# Finding the right degree of spin polarisation near the Fermi level among crystals with the cubic Laves structure

To find which of 11 crystals with the cubic Laves structure has a degree of spin polarisation near the Fermi level of 64.88 % within 2.00 %, we run PBEsol calculations in FLEUR, one candidate at a time.

Each candidate's mean atomic mass is known in advance, as the following table shows.

\begin{tabular}{lr}
\hline
candidate & mean atomic mass (u) \\
\hline
TmAl2 & 74.3 \\
GdNi2 & 91.5 \\
Li2Eu & 55.3 \\
GdMg2 & 68.6 \\
Li2Ce & 51.3 \\
ScCo2 & 54.3 \\
HfFe2 & 96.7 \\
ScFe2 & 52.2 \\
Co2W & 100.6 \\
LuCo2 & 97.6 \\
HfCo2 & 98.8 \\
\hline
\end{tabular}

Earlier results for crystals with the cubic Laves structure show that those with a higher mean atomic mass mostly have a lower degree of spin polarisation near the Fermi level, which helps guide the choice here. Our first calculation, for GdNi2, yields 1.99 %. The value falls short, so we move to Li2Ce, with a lower mean atomic mass of 51.3 u, and obtain 63.51 %. That makes it the crystal the search was after, and it ends after two runs.